Suppose we need the band gap of RbLaAu4O8 (I-4) to be 1.444 eV, within 0.006 eV. Calculations with PBEsol in VASP tell us which biaxial strain in the (001) plane achieves this. Calculations are available only at the following settings: -3.6, -2.4, -1.2 and 0 %.

Starting at 0 %, the result is 1.459 eV. Starting at the limit of the range, the first run gave too high a value. The remaining settings all lie on one side of it. Of these, -1.2 % comes next. Its run gives 1.427 eV. The search ends without a match. The target of 1.444 eV lies between the results for -1.2 % and 0 %, two neighbouring settings, yet neither is close enough. Of the two, 0 % comes nearest, with 1.459 eV. Interpolating linearly between them places the target at roughly -0.6 %.